The question was which of these 13 crystals of space group I4/mmm that contain fluorine reaches a density of 3.60 g/cm³, give or take 0.10 g/cm³. I worked through them one by one with r2SCAN in GPAW 26.7.0.

The table below gives the mean atomic mass of each candidate, known before the search.

```
candidate   mean atomic mass (u)
K2MgF4                     25.50
Bi2Cl5F                    76.78
CuF                        41.27
HfF2                       72.16
ScAg3Cl4F2                 54.84
K2CoF4                     30.45
Cu5Br4F                    65.63
ZnCd2Br4F2                 71.98
K2NiF4                     30.41
K2MnF4                     29.88
Rb2HgF4                    63.93
ScAlTl2F8                  52.72
K2AgF4                     37.44
```

Earlier results for crystals of space group I4/mmm that contain fluorine show that those with a higher mean atomic mass mostly have a higher density, so I used that to guide my choice.

1. I began with Cu5Br4F and found a density of 5.76 g/cm³.
2. Too high. Next I took K2AgF4, whose mean atomic mass is lower (37.44 u), and got 3.55 g/cm³.

So this is the crystal I was looking for, and I stopped after two runs.